We sought the pressure at which the lattice parameter a of BaHgF4 (R-3m) reaches 4.137 Å, within 0.006 Å, using PBEsol calculations in GPAW. Runs are available at 0, 2, 4 and 8 GPa and at no other settings.

A calculation at 0 GPa gives a value of 4.178 Å. The value obtained so far is too high. Since pressure usually shortens the lattice parameters, the next run was made at 2 GPa, which gives 4.139 Å. This lies within the tolerance, and the search ends here.